The minimum direct gap of ZnCdW2O8 (P2) depends on the biaxial strain in the (001) plane. We seek the setting that gives 5.400 eV, within 0.005 eV, using calculations with PBE0@PBE in GPAW. It should be mentioned that the crystal structures had been relaxed with PBEsol before these values were calculated. Only the settings -3, -2, -1 and 0 % may be used for runs. Intermediate values are not accessible.

A first calculation at 0 % gives a value of 5.463 eV. The first run was made at the extreme setting, and the value obtained is too high. Only settings on one side remain, so -2 % is taken next. It gives 5.401 eV. This agrees with the target within the tolerance, and the search concludes.